This entry documents a search for the biaxial strain in its plane at which Al2SeS (single layer) attains an ionisation energy of 6.02 eV (tolerance 0.01 eV), using PBE+D3 in VASP 6.6.1. Calculations are available only at the following settings: -0.75, 0, +0.75 and +1.5 %.

The run at +1.5 %, the first of the series, gives 5.94 eV.

A value that is too low at the outermost setting leaves only one direction open. This was the outcome of the first run, and the search continued with 0 %, which gave 6.02 eV.

This value lies within the tolerance of the target, and the search stops after two runs.